Goal: a mean nearest-neighbour distance of 1.7935 Å for AlBPN (P3m1), within 0.0009 Å, by adjusting the share of Al replaced by Ga. Calculations: MACE-MPA-0, MACE 0.3.16. Runs are possible at 0, 33.3, 66.7 and 100 % and at no other settings.

I started at 0 %, which gives 1.7825 Å. Since the starting setting was already an extreme one and the result was too low, I could only move in one direction. The next run, with 66.7 %, gives 1.7991 Å.

From a linear estimate over the last two runs, the target should be near 44 %. The nearest setting I can use is 33.3 %: 1.7930 Å. This meets the target of 1.7935 Å within the tolerance, and I stopped after three runs.